Exercise: which of 9 crystals that contain silver has a formation energy of 0.764 eV/atom, within 0.060 eV/atom? The formation energy is calculated with PBE in Quantum ESPRESSO, one candidate at a time. For each candidate, the mean atomic mass is given:

```
candidate   structure  mean atomic mass (u)
Ag2ReMoO6         R-3                    59
NaAgBrCl          R3m                    62
Al2Cu2Ag          R3m                    58
Ta2Ag3W3         R-3m                   155
Hf2Ag            Cmmm                   155
LiTaNbAgO6         R3                    48
AgBS2             R3m                    46
NiAg2PtMo4       Pmm2                   107
Na3AgO2          R-3c                    35
```

Earlier results for crystals that contain silver show mean atomic mass and formation energy mostly rising together: a higher mean atomic mass, a higher formation energy. The next candidate is chosen accordingly.

Candidate 1 is Al2Cu2Ag, which gives -0.059 eV/atom.

Too low, so the next pick has a higher mean atomic mass: NiAg2PtMo4, 107 u, giving 0.230 eV/atom.

The result is below the target, so we move to a higher mean atomic mass and take Ta2Ag3W3, at 155 u. Result: 0.757 eV/atom.

Its value matches 0.764 eV/atom within the tolerance, so this is the crystal looked for.